**Volume per atom of ScN (rock salt) as a function of share of Sc replaced by Al**

Calculations with PET-OMAD-S in UPET are used to locate the share of Sc replaced by Al at which the volume per atom of ScN (rock salt) equals 8.34 Å³ to within 0.10 Å³. Runs are available only at 0, 25, 50, 75 and 100 %.

The search starts at 75 %, where the value is 9.18 Å³. Too high, but one run gives no direction. A second run at 25 % yields 10.55 Å³. Since the value moved away from the target, 100 % on the other side comes next and yields 8.29 Å³. The search is complete after three runs, since this value is within the tolerance. By interpolation between runs, a value of exactly 8.34 Å³ corresponds to about 98.6 %.